## A search over crystals of space group P-3m1 for a given band gap

Using PBEsol+D3(BJ) in SIESTA 5.4.2, the band gap of 12 crystals of space group P-3m1 is calculated one at a time until one comes to 0.62 eV, within 0.10 eV.

The table below lists the volume per atom for each candidate, taken from earlier calculations.

| candidate | volume per atom (Å³) |
|---|---|
| SrMg2Bi2 | 30.203 |
| CaMg2As2 | 22.203 |
| SrMg2Sb2 | 28.596 |
| LuF3 | 13.559 |
| Ca2MgO3 | 11.916 |
| In2SeS | 26.326 |
| SrCd2P2 | 22.385 |
| Ba2MgO3 | 16.421 |
| CdH2O2 | 9.243 |
| SrMg2As2 | 23.845 |
| Ga2TeSe | 26.137 |
| CaCd2P2 | 20.936 |

The choice was guided by earlier results for crystals of space group P-3m1, where those with a larger volume per atom mostly had a smaller band gap.

1. The first candidate was LuF3, with a band gap of 6.74 eV.
2. That is too high, so the next candidate has a larger volume per atom: SrMg2Bi2, with 30.203 Å³. It gave 0.60 eV.

That matches the target of 0.62 eV within the tolerance, so this is the crystal I was looking for. It took two runs to find it.